Searching crystals of three elements for a chosen Young's modulus

Among 14 crystals of three elements, one was sought with a Young's modulus of 138 GPa, within 10 GPa. The PET-MAD-S 1.6 calculations, run in UPET, took one candidate at a time.

Previous calculations supplied the starting point, namely the volume per atom of each candidate, listed here.

| candidate | structure | volume per atom (Å³) |
|---|---|---|
| B2CS | R3m | 9.09 |
| ZrHfSi2 | Pmc2_1 | 17.31 |
| GeSnS2 | P4/mmm | 22.45 |
| Si5GePb2 | Cm | 24.91 |
| Cd4TeSe3 | Pmm2 | 30.38 |
| SrHgF3 | R3c | 18.98 |
| In2SnF6 | Fm-3m | 18.04 |
| Al2CuPt | P3m1 | 14.52 |
| Ga5SbAs4 | Cm | 23.95 |
| Sn4TeSe3 | Pm-3m | 28.79 |
| ScAl8Cu4 | I4/mmm | 14.52 |
| Ga2InP3 | P3m1 | 22.03 |
| Sn4Se3S5 | Cm | 24.86 |
| TiTa5C6 | Pmmm | 10.95 |

The choice of candidates drew on a pattern seen earlier in crystals of three elements: where the volume per atom was larger, the Young's modulus was mostly lower.

First came B2CS, and its Young's modulus turned out to be 380 GPa. Too high, and the search moved to a larger volume per atom, choosing GeSnS2 (22.45 Å³), which gave 77 GPa. Joining the last two results with a straight line suggested a volume per atom near 19.76 Å³. SrHgF3, at 18.98 Å³, was the nearest remaining choice and gave 31 GPa. SrHgF3 went against the rule of thumb and moved the result away from the target. Other factors besides the volume per atom were at work, and the search continued. Since the value was below the target, ScAl8Cu4 was tried next, with a smaller volume per atom of 14.52 Å³. The result was 141 GPa. With that result, the search had found its crystal after four runs.